The question for AlIn3Cu4O8 (C2/m) is at which biaxial strain in the (001) plane its band gap reaches 0.562 eV, within 0.006 eV. We are answering it with PBEsol calculations in VASP. Only -1.5, -0.75, 0, +0.75 and +1.5 % are open to us as settings for the runs.

At 0 %, the starting point, the result is 0.520 eV.

Too low so far. To see which way the value moves, we ran a second point at +1.5 % and got 0.439 eV.

A straight line through the last two runs reaches the target at about -0.78 %. The nearest setting we can use is -0.75 %, which gives 0.547 eV.

That step went the right way but not far enough, so we moved on to -1.5 %. It gives 0.562 eV.

That is within the tolerance, so the search ends here after four runs.